# Biaxial strain in the (100) plane needed for a given volume per atom in NiPtO4 (C2/m)

Target: a volume per atom of 11.227 Å³ ± 0.020 Å³ for NiPtO4 (C2/m). Setting varied: biaxial strain in the (100) plane. Method: PBE+D3(BJ), run in VASP. Runs are possible only at the following settings: -3, -2, -1 and 0 %.

Starting at -1 %, the result is 11.085 Å³. 0 % is chosen next, because the value is too low and stretching a crystal usually gives it more volume. It gives 11.214 Å³. The result is close enough to 11.227 Å³, and the search is complete after two runs.